# Selection from crystals of three elements on the basis of band gap

The task is to find which of 16 crystals of three elements has a band gap of 1.560 eV, to within 0.200 eV. The band gap is calculated for one candidate at a time with r2SCAN in VASP. The table below lists the mean nearest-neighbour distance of every candidate, as obtained in earlier calculations.

| candidate | mean nearest-neighbour distance (Å) |
|---|---|
| ZnAl2Se4 (I-4) | 2.408 |
| LiBO2 (P2_1/c) | 1.493 |
| Na4CuO3 (Cc) | 2.078 |
| ScBiO3 (P-3m1) | 2.232 |
| Si2GeSn (P3m1) | 2.454 |
| LuAlO3 (Cm) | 1.924 |
| Y4As2Te3 (P-6m2) | 2.997 |
| CoPdGe2 (P2_1/c) | 2.371 |
| LiAg2Ge (Heusler) | 2.754 |
| K2PtBr4 (P4/mmm) | 2.725 |
| PbTiO3 (cubic perovskite) | 2.127 |
| ZrTaN2 (Pmma) | 2.242 |
| Ba2SnO4 (I4/mmm) | 2.236 |
| Al2TeSe (P4/mmm) | 2.964 |
| Sr2PbO3 (Immm) | 2.321 |
| Y3ScO6 (Cmc2_1) | 2.135 |

In crystals of three elements, earlier calculations show the band gap tending to be smaller when the mean nearest-neighbour distance is larger. Candidates are chosen with this in mind.

1. First candidate: Y4As2Te3, giving a band gap of 0.000 eV.
2. This is below the target, so a crystal with a smaller mean nearest-neighbour distance was chosen next: K2PtBr4, whose mean nearest-neighbour distance is 2.725 Å. It gives 1.685 eV.

This crystal fits the target, and the search stops here.